At which pressure does the lattice parameter c of BaSrZr2O6 (P4/mmm) come to 4.134 Å, within 0.002 Å? We answer this with rSCAN calculations in VASP. The settings we can compute are limited to 0, 1.5, 3, 4.5 and 6 GPa.

We start at 0 GPa, which gives 4.171 Å.

The value so far is too high. Since pressure usually shortens the lattice parameters, the next setting to try is 1.5 GPa, which gave 4.159 Å.

Drawing a straight line through the last two results puts the target at about 4.6 GPa. We run at 4.5 GPa, the closest setting available, and get 4.135 Å.

That is within the tolerance, so the search stops here.

Below is the full list of runs described so far, in the order in which they were made.

```
pressure (GPa)	c (Å)
0	4.171
1.5	4.159
4.5	4.135
```